Finding the biaxial strain in the (0001) plane that gives Ga5As4P (R3m) a chosen mean nearest-neighbour distance

At which biaxial strain in the (0001) plane does the mean nearest-neighbour distance of Ga5As4P (R3m) reach 2.439 Å, within 0.001 Å? Calculations with SevenNet-l3i5 in SevenNet answer this. Runs are possible only at -1, -0.5, 0, +0.5 and +1 %.

The search begins at +1 %, which gives 2.461 Å. So far the value is too high. It is known that stretching a crystal usually moves its atoms apart. This points to +0.5 % as the next setting. The result is 2.456 Å. Joined by a straight line, the last two runs reach the target at about −1.20 %. So the next run is at −1 %, the nearest setting available. It gives 2.439 Å. This meets the target of 2.439 Å. The search took three runs.